The question is which pressure gives Ir (fcc) a Fermi velocity of 8.218 ×10⁵ m/s, within 0.020 ×10⁵ m/s. It was answered by calculations with rSCAN in GPAW. Bear in mind that we can only look at 0, 5, 10 and 15 GPa, since those are the settings for which runs can be done here.

Starting from 0 GPa, the first result is 8.077 ×10⁵ m/s.

The first run sat at one end of the available settings and its value came out too low. That leaves only the settings on one side, so the next run uses 10 GPa, which gives 8.364 ×10⁵ m/s.

A straight-line estimate through the last two runs lands at about 4.9 GPa. Since 5 GPa is the nearest available setting, that was run next, giving 8.224 ×10⁵ m/s.

This is within the tolerance of the target, so the search stops here after three runs.